This page tracks a search for the pressure that brings the band gap of BaTi2PbO6 (Amm2) to 3.119 eV within 0.020 eV, with each run done in VASP at the HSE06 level. The geometries were taken from an earlier relaxation with PBEsol. The calculations can only be carried out at 0, 3, 6 and 9 GPa, so the answer has to come from among these settings.

The search begins at 0 GPa, where the value is 3.507 eV. Since the extreme setting we began with gave a value that was too high, the search could only proceed in one direction. Running 6 GPa next gave 3.228 eV.

A straight line through the last two runs reaches the target at about 8.3 GPa. The nearest available setting is 9 GPa, and it gives 3.126 eV. That is close enough to the target of 3.119 eV, and no further runs are needed.

For reference, all of these runs are collected here in the order in which they were made.

| pressure (GPa) | band gap (eV) |
|---|---|
| 0 | 3.507 |
| 6 | 3.228 |
| 9 | 3.126 |